**Crystals that contain molybdenum with a prescribed density of states near the Fermi level**

Among 11 crystals that contain molybdenum, one with a density of states near the Fermi level of 1.036 states/eV per atom, within 0.020 states/eV per atom, is sought. Candidates are calculated one at a time with PBEsol in VASP 6.6.1. The table below lists the mean nearest-neighbour distance of every candidate, taken from earlier calculations.

| candidate | structure | mean nearest-neighbour distance (Å) |
|---|---|---|
| Ti2PtMoSi4 | Pm | 2.4690 |
| HfPt8Mo | P-1 | 2.7436 |
| Al4Ni2Ru2Mo | P3m1 | 2.4007 |
| NbMo3 | Pm-3n | 2.6025 |
| W3Mo2C5 | P-6m2 | 2.1877 |
| TaNbMoP3 | P-6 | 2.4810 |
| Zr2HfMoC2N2 | Cm | 2.2278 |
| Ti2NbMoN4 | P4/mmm | 2.1146 |
| AgMo | P2_1/m | 2.6295 |
| In2Fe3Mo3 | R-3m | 2.5787 |
| TaWMoAs3 | P3m1 | 2.5521 |

The choice is guided by earlier results for crystals that contain molybdenum, in which the density of states near the Fermi level is mostly higher where the mean nearest-neighbour distance is larger.

The search starts with In2Fe3Mo3, which gives 1.010 states/eV per atom. This result is too low, so a crystal with a larger mean nearest-neighbour distance is taken next: NbMo3, with a mean nearest-neighbour distance of 2.6025 Å. It gives 0.770 states/eV per atom. For NbMo3, the result departs from the target despite the rule of thumb. The mean nearest-neighbour distance is evidently not the only factor, and the search proceeds. Since the result is too low, HfPt8Mo is taken next, with its larger mean nearest-neighbour distance of 2.7436 Å. It gives 1.034 states/eV per atom. With this value inside the tolerance, the search is complete after three runs.